### On the biaxial strain in the (11-20) plane required for a given band gap of HgSe (P3_221)

The question is at which biaxial strain in the (11-20) plane the band gap of HgSe (P3_221) reaches 1.16 eV, within 0.01 eV. I approached it with r2SCAN+D3(BJ) calculations in the unnamed code. Please keep in mind that only -1.5, 0, +1.5 and +3 % can be computed. Intermediate settings are not accessible.

At 0 %, the calculation gives 1.11 eV.

Because the result is too low and the trend is not yet known, I ran a second calculation at −1.5 %. The result was 1.04 eV.

Linearly, the target would be reached at about +1.1 %. The nearest setting available is +1.5 %, and it yields 1.16 eV.

That is close enough to the target of 1.16 eV, and the search concludes after three runs.